At what biaxial strain in the (0001) plane does Ta2C (CdI2 type) have a minimum optical phonon frequency of 125 cm⁻¹, within 1 cm⁻¹? LDA runs in SIESTA are used to find out. At -2.4, -1.2, 0, +1.2 and +2.4 % a run is possible, and at no other setting.

The first run, at 0 %, gives 131 cm⁻¹. That is too high. One run cannot show which way to go, so a second one follows at -1.2 %. It gives 132 cm⁻¹.

The result drifted from the target. Reversing to +2.4 % gives 125 cm⁻¹. Here the search ends, since the result is within the tolerance.